For Al5AgS8 (F-43m), I look for the pressure that brings the volume per atom to 16.80 Å³, with a tolerance of 0.10 Å³. Each run is a PBE calculation in VASP 6.6.1. I can only run the calculation at the following settings: 0, 3, 6, 9 and 12 GPa.

I begin at 3 GPa, which gives 18.21 Å³. My result is too high at this point. Since pressure lowers the volume per atom, the next setting should be 6 GPa. It gives 17.69 Å³. A straight line through the last two runs reaches the target at about 11.1 GPa. The nearest setting available is 12 GPa, which gives 16.83 Å³. This is within the tolerance, so the search ends here.